This workflow searches 15 crystals of space group C2/m for an effective hole mass of 2.169 mₑ, accepting results within 0.080 mₑ. Each candidate is calculated in turn with PBEsol in VASP.

Earlier calculations give the following values of minimum direct gap for the candidates.

\begin{tabular}{lr}
\hline
candidate & minimum direct gap (eV) \\
\hline
Sc3Al2InN6 & 0.75 \\
SiGe & 0.67 \\
HfWO5 & 2.06 \\
Sc4AlInN6 & 1.59 \\
SiGeSn2O8 & 1.41 \\
ScAlInN3 & 2.03 \\
CaYbMg4Bi4 & 0.49 \\
LaLuO3 & 3.90 \\
Li2InBiS4 & 1.98 \\
ScAl6GaN8 & 2.83 \\
ScAl3Ga2N6 & 2.95 \\
ScGa2In3N6 & 1.54 \\
K4AgAuBi2 & 1.12 \\
Ga4SnO8 & 2.13 \\
Zr3HfO8 & 3.63 \\
\hline
\end{tabular}

The search draws on a trend seen in earlier results for crystals of space group C2/m, where a larger minimum direct gap mostly comes with a larger effective hole mass.

We begin with SiGe, which gives 0.136 mₑ. Since the value is too low, ScAl3Ga2N6 is tried next because of its larger minimum direct gap of 2.95 eV. Its result is 0.614 mₑ. Too low. The next choice is LaLuO3, whose minimum direct gap of 3.90 eV is larger, and it yields 2.132 mₑ. That matches the target within the tolerance, and the search stops.